The mean nearest-neighbour distance of TiC (rock salt) depends on the pressure. Runs with r2SCAN in VASP are used to find where it comes to 2.1415 Å, within 0.0010 Å. Runs can only be done at 0, 2.5, 5 and 10 GPa. Nothing in between is available.

The first run, at 0 GPa, gives 2.1665 Å.
So far the result is too high. It is known that pressure usually brings the atoms closer together. This points to 5 GPa as the next setting, and it gives 2.1532 Å.
Joining the last two results by a straight line gives about 9.4 GPa for the target. At 10 GPa, the nearest setting, the result is 2.1409 Å.
That is close enough to the target of 2.1415 Å, so the search stops here after three runs.

Each run described in this section is given in the table, ordered by when it was made.

```
pressure (GPa)  mean nearest-neighbour distance (Å)
0                                            2.1665
5                                            2.1532
10                                           2.1409
```